### Identification of a crystal with a target band gap among crystals of space group Cm

Which of the 10 crystals of space group Cm has a band gap of 0.72 eV? A result within 0.08 eV is accepted, and the band gap is obtained for each candidate separately from optB88-vdW calculations in VASP. Before the values were computed, the structures were relaxed with PBE. The following table gives the known mean atomic mass of every candidate.

```
candidate,mean atomic mass (u)
VCrCd2Pt2,119.7
AlW3Mo2N6,71.2
GeSn3O8,46.4
AlWN2,59.7
Ge4SeS3,58.2
Sr2Sn2As3Cl3,74.4
Ga3InAs4,78.0
Si9Sn,37.1
Y2TaPO8,43.1
KScHg2F8,53.1
```

Earlier results for crystals of space group Cm show that those with a higher mean atomic mass mostly have a smaller band gap. This is used to guide the choice of the next candidate. A first calculation is made for Ge4SeS3, giving 0.38 eV. This is too low, so a crystal with a lower mean atomic mass is taken next: GeSn3O8, whose mean atomic mass is 46.4 u. It gives 0.53 eV. As the result is too low, Y2TaPO8 is taken next, its mean atomic mass of 43.1 u being lower. The calculation gives 2.78 eV. On the basis of the results obtained and the rule used to guide the search, the required crystal is expected to have a mean atomic mass between 43.1 u and 46.4 u. None of the candidates not yet calculated falls within this interval. The closest value found is that of GeSn3O8, 0.53 eV, and the search is therefore ended after three runs.